For TiSi (Cmmm), the biaxial strain in the (001) plane that gives a density of 4.25 g/cm³, within 0.01 g/cm³, is sought with PET-OMat-S calculations in UPET. The search is limited to runs at 0, +1.5, +3 and +4.5 %.

A first calculation at 0 % yields 4.31 g/cm³. So far the result is too high, and stretching a crystal usually lowers its density. The search therefore moves to +1.5 %: 4.25 g/cm³. That is close enough to 4.25 g/cm³, within tolerance, so no further run is made.